We want the mean nearest-neighbour distance of RuAsO3 (R3m) to be 1.8790 Å, within 0.0007 Å, and vary the biaxial strain in the (0001) plane to get there. The calculations use LDA in VASP 6.6.1. Possible runs are restricted to the settings -1.6, -0.8, 0, +0.8 and +1.6 %.

At 0 % the result is 1.8854 Å. The value so far is too high. Since stretching a crystal usually moves its atoms apart, the next setting should lie on the side that corrects this, so the next run uses −1.6 %. It gives 1.8789 Å. Since this lies within the tolerance, the setting is accepted and the search ends.